For In2Ge2O7 (C2/m), the share of Ge replaced by Si is sought at which the lattice parameter b equals 8.8117 Å within 0.0020 Å. The search uses HSE06 as implemented in the unnamed code. Calculations can be run only at the following settings: 0, 10, 16.67 and 25 %.

The first run, at 10 %, gives 8.8306 Å.

The value is too high. With only one point there is no indication of direction, so a second run follows at 16.67 %, giving 8.8130 Å.

The result is within tolerance, which concludes the search.